The minimum direct gap of ScSbSe3 (single layer) as a function of biaxial strain in its plane

This section determines the biaxial strain in its plane at which the minimum direct gap of ScSbSe3 (single layer) reaches 1.90 eV, within 0.01 eV. The answer is obtained from HSE06 calculations in VASP 6.6.1. Structural relaxation preceded the calculations and was carried out with r2SCAN. The available runs are restricted to the settings -0.8, 0, +0.8 and +1.6 %.

Starting at 0 %, the calculation returns 1.87 eV. The value is too low, but one run alone does not indicate the direction of change, so a second run follows at +1.6 %, giving 1.81 eV. Drawing a straight line through the two most recent results gives about -0.80 % for the target. The run at -0.8 %, the nearest available setting, gives 1.90 eV. This meets the target within the tolerance, and the search is concluded.